The aim is to find the biaxial strain in the (001) plane at which the mean nearest-neighbour distance of InAlN2 (Pmc2_1) reaches 1.992 Å, within 0.001 Å. Calculations with PET-OMat-S in UPET are used to answer this. The choice is limited to 0, +0.8, +1.6 and +2.4 %, because runs were possible only at these settings.

The search begins at +1.6 %, and the result there is 1.986 Å.

Up to this point the value was too low. It is known that stretching a crystal usually moves its atoms apart, so the search moved to +2.4 % and obtained 1.992 Å. The result lies close enough to 1.992 Å to count as a match, and the search stopped here.